The task is set for Al5GaN6 (Cm). At which biaxial strain in the (001) plane does its minimum direct gap come to 3.38 eV, within 0.03 eV? Calculations with PBE in VASP are used to answer this. Runs are possible only at -2, -1, 0, +1 and +2 %.

The starting point is -2 %. There, 3.72 eV is found. Too high a value was returned by the first run. That run had been made at an extreme setting. For this reason the remaining candidates all lie on one side, and -1 % is taken next. The result is 3.66 eV. The step went the right way. It fell short, so 0 % is taken next. It gives 3.58 eV.

The last two runs are joined by a straight line. It meets the target at about +2.5 %. At +2 %, the nearest setting, 3.32 eV is found. One result at 0 % and one at +2 % enclose the target. So the next run is made at +1 %, giving 3.47 eV. Between +1 % and +2 %, no further settings are available. The target of 3.38 eV falls between their results, but neither is within the tolerance. The closer value, 3.32 eV, is given by +2 %. By a straight line between the two results, the target would be reached at about +1.6 %.